# Finding the shear strain between [010] and [001] that gives NbMo (Cmmm) a chosen Fermi velocity

At what shear strain between [010] and [001] does the Fermi velocity of NbMo (Cmmm) reach 7.37 ×10⁵ m/s, to within 0.01 ×10⁵ m/s? We answer this with calculations using PBE in VASP 6.6.1. Only the settings 0, +1.8, +3.6 and +5.4 % are open to calculation, and no values in between can be tried.

Starting at 0 %, we find 7.47 ×10⁵ m/s. An extreme setting was used first, and it produced a value above what we want. The search can only go one way from there. The next run, with +3.6 %, gives 7.37 ×10⁵ m/s. This result lies within the tolerance, which completes the search.